At which biaxial strain in the (001) plane does the volume per atom of SnO2 (rutile) reach 11.85 Å³, within 0.02 Å³? I answer this question with calculations using PBEsol in VASP 6.6.1. The available data are limited to the settings -2.4, -1.6, -0.8 and 0 %.

A first calculation at 0 % yields 12.21 Å³. The value so far is too high. Since stretching a crystal usually gives it more volume, I move to -1.6 %, which gives 11.97 Å³. Drawing a straight line through the two most recent points, I expect the target at about -2.40 %. The nearest setting I can use is -2.4 %, giving 11.85 Å³. That is close enough to 11.85 Å³, and the search is complete.

I summarise the runs of this section in the table below, keeping the order in which they were done.

```
strain (%)  volume per atom (Å³)
0                          12.21
-1.6                       11.97
-2.4                       11.85
```